We wish to determine the biaxial strain in the (001) plane for which CsTlAs2F12 (P-1) has a density of 4.26 g/cm³, allowing a tolerance of 0.01 g/cm³. Each trial is a calculation with PBE, carried out in VASP 6.6.1. The admissible settings for a run are -3.6, -2.4, -1.2 and 0 %. No other values can be treated.

Starting at 0 %, we obtain 4.17 g/cm³. We know from physics that stretching a crystal usually lowers its density. With the present value too low, the appropriate next setting is -1.2 %, and the calculation there gives 4.22 g/cm³.

From a linear estimate based on the last two runs, the target should be reached at about -2.2 %. The run at -2.4 %, the nearest possible setting, gives 4.28 g/cm³. Between the neighbouring settings -2.4 % and -1.2 % the result passes through the target value 4.26 g/cm³, but neither setting brings it within the tolerance. The best available choice is -2.4 %, which gives 4.28 g/cm³. A linear estimate between the two results places the target near -2.0 %.